Which of the crystals with the zinc-blende structure has the wanted density

Which of 8 crystals with the zinc-blende structure has a density of 3.34 g/cm³, within 0.10 g/cm³? We calculate the density for one candidate at a time, using r2SCAN0 in VASP 6.6.1.

The mean atomic mass of every candidate is known beforehand and is shown below.

```json
[
  {"candidate": "GaSb", "mean atomic mass (u)": 95.7},
  {"candidate": "InP", "mean atomic mass (u)": 72.9},
  {"candidate": "GaP", "mean atomic mass (u)": 50.3},
  {"candidate": "BeS", "mean atomic mass (u)": 20.5},
  {"candidate": "ScN", "mean atomic mass (u)": 29.5},
  {"candidate": "AlN", "mean atomic mass (u)": 20.5},
  {"candidate": "BeO", "mean atomic mass (u)": 12.5},
  {"candidate": "HgS", "mean atomic mass (u)": 116.3}
]
```

We can make use of earlier results for crystals with the zinc-blende structure. In those, the mean atomic mass and the density mostly rise together, so a higher mean atomic mass points to a higher density.

The first candidate is GaP, which gives 4.19 g/cm³.

The value is above the target. We therefore choose ScN, which has a lower mean atomic mass of 29.5 u, and obtain 3.39 g/cm³.

We are now within the tolerance, so this is the crystal the search was meant to find.